## Selection by maximum zone-centre phonon frequency without LO shift among elemental crystals

Among 9 elemental crystals, one with a maximum zone-centre phonon frequency without LO shift of 176.89 cm⁻¹, within 10.00 cm⁻¹, is sought. The maximum zone-centre phonon frequency without LO shift is calculated for one candidate at a time at the PBE level with the unnamed plane-wave code. Earlier calculations provide the bulk modulus of every candidate, and these values are collected below.

| candidate | structure | bulk modulus (GPa) |
|---|---|---|
| Ge | diamond | 58.8 |
| Sb | R-3m | 33.9 |
| Rh | hcp | 255.8 |
| Sn | diamond | 35.9 |
| Si | diamond | 88.8 |
| Ti | hcp | 112.0 |
| Fe | hcp | 291.9 |
| Pd | hcp | 166.6 |
| C | diamond | 432.8 |

Among elemental crystals, a higher maximum zone-centre phonon frequency without LO shift has mostly been found together with a higher bulk modulus in earlier work. The selection is guided accordingly.

Calculation of the first candidate, Rh, gives 237.23 cm⁻¹.

As the result is too high, Pd is calculated next, its bulk modulus of 166.6 GPa being lower. It yields 205.79 cm⁻¹.

From a straight line through the two most recent results, a bulk modulus of about 84.6 GPa is expected to meet the target. Si (88.8 GPa) comes closest among those left and gives 502.43 cm⁻¹.

For Si, the deviation from the target increases rather than decreases, which shows that the bulk modulus is not all that matters. The search proceeds. A lower bulk modulus is sought next because the value is too high, and Sn, with a bulk modulus of 35.9 GPa, gives 174.11 cm⁻¹.

The target of 176.89 cm⁻¹ is thus met by this crystal, and no further candidates were examined.